Which biaxial strain in the (001) plane gives Rb2SnO2 (P2_12_12_1) a minimum direct gap of 3.861 eV, within 0.004 eV? Runs with PBE0@PBE in GPAW settle this. Structural relaxation had been carried out beforehand with PBE. Calculations can only be run at the following settings: -1.5, -1, -0.5 and 0 %.

Run 1 at 0 %: 3.780 eV. Since the first run was already at an end of the range and came out too low, all remaining settings lie on one side. -1 % is next and gives 3.833 eV. A linear estimate from the last two runs puts the target near -1.53 %. We take the closest setting, -1.5 %, and obtain 3.861 eV. This is within the tolerance of the target, so the search ends here.